The task is to find, among 9 crystals of space group C2/c, a crystal whose formation energy is −2.103 eV/atom, to within 0.080 eV/atom. Each candidate is calculated in turn with PBE in CP2K. Each candidate's mean nearest-neighbour distance has been calculated before, and the values are summarised below.

```
candidate  mean nearest-neighbour distance (Å)
AlCuW2O8                                  1.88
CuSbS2                                    2.34
Al2Ge2O7                                  1.76
AuSbS2                                    2.40
PdP2                                      2.27
LiNbSe3                                   2.59
YTaO4                                     1.96
TaNb2C3                                   2.23
Cs4SnO4                                   2.43
```

For crystals of space group C2/c, a larger mean nearest-neighbour distance has mostly gone together with a higher formation energy in earlier results. We use this to decide which candidate to try. We begin with AuSbS2. Its formation energy comes out as −0.134 eV/atom. This is too high, so a crystal with a smaller mean nearest-neighbour distance comes next: AlCuW2O8, with 1.88 Å. It gives −2.114 eV/atom. This matches the target within the tolerance, so this crystal is the one we were looking for.